## Screening of films that contain lanthanum for a chosen density of states near the Fermi level

Here the question is which of 11 films that contain lanthanum reaches a density of states near the Fermi level of 2.647 states/eV per atom within 0.010 states/eV per atom, answered by calculating one candidate at a time with PBEsol in VASP 6.6.1.

Each candidate's mean nearest-neighbour distance has been obtained in earlier calculations. The values are summarised in the following table.

| candidate | crystal structure | film | mean nearest-neighbour distance (Å) |
|---|---|---|---|
| La3Cd4Hg2(11-20) | – | 8 Å, Cd at the surface | 3.031 |
| LaC2(001) | I4/mmm | 13.1 Å | 1.711 |
| LaOs2Si2(100) | I4/mmm | 8.4 Å | 2.522 |
| LaCoCuGe2(100) | I-4m2 | 8.3 Å | 2.447 |
| La2CCl(11-20) | R-3m | 7.6 Å | 2.549 |
| LaSb2(110) | Cmce | 8.9 Å | 3.005 |
| LaSi(001) | Pnma | 9.0 Å | 2.760 |
| SrLa(10-10) | – | 7 Å, La at the surface | 3.731 |
| LaNi2As2(101) | I4/mmm | 3.8 Å | 2.394 |
| LaAu(010) | Cmcm | 22.7 Å | 3.096 |
| LaCu2(10-11) | P6/mmm | 10.5 Å | 2.600 |

For films that contain lanthanum, earlier results indicate that the density of states near the Fermi level is mostly higher where the mean nearest-neighbour distance is larger. This relation was used to choose candidates.

To begin, LaC2(001) is taken, giving a density of states near the Fermi level of 0.328 states/eV per atom. Since the value is below the target, the next choice is SrLa(10-10), whose mean nearest-neighbour distance is larger at 3.731 Å. The result is 2.643 states/eV per atom. Because this result lies within the tolerance, this crystal is the one sought, identified after two runs.